The task is to find the strain along [110] under uniaxial stress at which the Fermi velocity of TiAl3 (I4/mmm) reaches 4.620 ×10⁵ m/s, within 0.010 ×10⁵ m/s. We answer this with WC calculations in Elk 10.4.9. All structures used here were first relaxed with PBE. Calculations are limited to this set: -2.4, -1.6, -0.8 and 0 %.

The first setting is 0 %, which gives 4.540 ×10⁵ m/s. The first run, at the outermost setting, gave a value that is too low. With that, the search can only move in one direction. Next comes -0.8 %, with a result of 4.626 ×10⁵ m/s. That is close enough to 4.620 ×10⁵ m/s, and the search ends after two runs. Between the runs, an interpolation puts exactly 4.620 ×10⁵ m/s at roughly -0.744 %.